## Determination of the biaxial strain in the (001) plane at which LaCo2B2 (I4/mmm) attains a prescribed volume per atom

The aim is to find the biaxial strain in the (001) plane that brings the volume per atom of LaCo2B2 (I4/mmm) to 12.89 Å³, within 0.02 Å³. This is done by a sequence of calculations with LDA in CP2K. The settings open to calculation are restricted to -0.8, 0, +0.8 and +1.6 %.

At 0 %, the first run yields 12.65 Å³.

Because the current result is too low and stretching a crystal usually gives it more volume, the search proceeds to +1.6 %. The value found there is 12.88 Å³. The tolerance is thereby met, and no further runs are needed.